Screening films with (110) faces that contain oxygen for a wanted band gap

Goal: among 12 films with (110) faces that contain oxygen, find one with a band gap of 2.20 eV (tolerance 0.20 eV). Each candidate is calculated separately in Quantum ESPRESSO at the PBEsol level. From previous calculations, the mean nearest-neighbour distance of each candidate is listed below.

| candidate | crystal structure | film | mean nearest-neighbour distance (Å) |
|---|---|---|---|
| NaAgO(110) | half-Heusler | 5.9 Å | 2.141 |
| Cd3Hg2O5(110) | – | 8 Å, Hg at the surface | 2.307 |
| Ba2LiOsO6(110) | Fm-3m | 8.6 Å | 2.054 |
| Li2SiO3(110) | Cmc2_1 | 14.0 Å | 1.708 |
| Zn2SO(110) | P4/mmm | 7.1 Å | 2.180 |
| Cd2As2O7(110) | C2/m | 16.4 Å | 1.809 |
| RuO2(110) | Pa-3 | 5.1 Å | 1.881 |
| SiO2(110) | I-42d | 7.1 Å | 1.584 |
| SrO(110) | rock salt | 9.1 Å | 2.443 |
| Y2Si2O7(110) | C2/m | 16.1 Å | 1.740 |
| NbO(110) | – | 10 Å, Nb at the surface | 2.011 |
| AlGaO3(110) | C2/m | 11.6 Å | 1.779 |

Guide for the choice: in earlier results for films with (110) faces that contain oxygen, a larger mean nearest-neighbour distance mostly comes with a smaller band gap.

Run 1 is NbO(110). Result: 0.00 eV.

The result lies below the target. The next candidate therefore has a smaller mean nearest-neighbour distance: Li2SiO3(110), at 1.708 Å, which gives 4.37 eV.

By a straight-line estimate the target lies at a mean nearest-neighbour distance of about 1.858 Å. Next is RuO2(110) (1.881 Å), the closest left: 0.00 eV.

On a linear estimate, the required mean nearest-neighbour distance is about 1.794 Å. The nearest remaining crystal, Cd2As2O7(110) with 1.809 Å, gives 1.80 eV.

Drawing a straight line through the two latest points gives a mean nearest-neighbour distance of roughly 1.793 Å. AlGaO3(110), with 1.779 Å, is nearest and yields 1.99 eV.

To bring the value up, Y2Si2O7(110) is chosen (mean nearest-neighbour distance 1.740 Å, smaller). Result: 4.29 eV.

After six runs, still no crystal found. Target: 2.20 eV. Going by the results and the search rule, the mean nearest-neighbour distance of the wanted crystal should lie between 1.740 Å and 1.779 Å. None of the remaining candidates lies there. The nearest result was that of AlGaO3(110), 1.99 eV.